My target is a mean nearest-neighbour distance of 2.3673 Å for Ga4In3P7 (R3m), with a tolerance of 0.0020 Å. I vary the biaxial strain in the (0001) plane and calculate each setting with PBEsol in VASP. For this question I am limited to the settings -4.5, -3, -1.5 and 0 %, and I cannot place runs between them.

At 0 % I get 2.3993 Å. The value so far was too high. Since stretching a crystal usually moves its atoms apart, I moved to -3 %, on the side this points to, and obtained 2.3791 Å.

Fitting a line to the last two runs puts the target at about -4.8 %, so I went to -4.5 % as the nearest setting. It gives 2.3661 Å. Since this is within the tolerance, no further runs were needed.